To find the strain along [001] under uniaxial stress that brings the minimum optical phonon frequency of SiGeO4 (Cmmm) to 184.5 cm⁻¹, within a tolerance of 0.7 cm⁻¹, a sequence of PBE calculations was run with VASP. Because runs can be performed only at -1.5, 0, +1.5 and +3 %, the discussion that follows is confined to these settings.

At +3 %, the initial calculation yields 194.6 cm⁻¹.

A value that is too high at the very end of the range leaves only the settings on one side to be tried, and the search accordingly moved to 0 %, where the result was 184.9 cm⁻¹. This lies within the tolerance, and the search ended there.